At what biaxial strain in the (100) plane does the volume per atom of AlGa4N5 (I-4m2) reach 11.41 Å³, within 0.03 Å³? We answer this with PBE calculations in VASP 6.6.1. Pick from -1.5, -0.75, 0, +0.75 and +1.5 %. Those are the only settings we can run.

The first try is at 0 %, and it gives 11.54 Å³. The last value was too high. Since stretching a crystal usually gives it more volume, the right move is toward -1.5 %. The result there is 11.29 Å³. The linear estimate from the last two runs is about -0.78 %. The nearest setting is -0.75 %. There we get 11.41 Å³. This is close enough to the target of 11.41 Å³, and we stop after three runs.